Adjusting biaxial strain in the (001) plane to reach a specified strain normal to the plane in CaCdCo4O8 (F-43m)

At which biaxial strain in the (001) plane does the strain normal to the plane of CaCdCo4O8 (F-43m) reach −3.37 %, within 0.30 %? Calculations with PBE in Quantum ESPRESSO are used to find it. Only the settings -2, -1, +1 and +2 % are available for runs.

Starting at −1 % gives 1.55 %. Value too high. The correction follows from the fact that a crystal that is stretched in a plane usually gets thinner across it, so +1 % is run next and gives −1.59 %. A straight line through the last two runs reaches the target at about +2.1 %. The nearest available setting is +2 %, which gives −3.27 %. This is within the tolerance, and the search ends after three runs.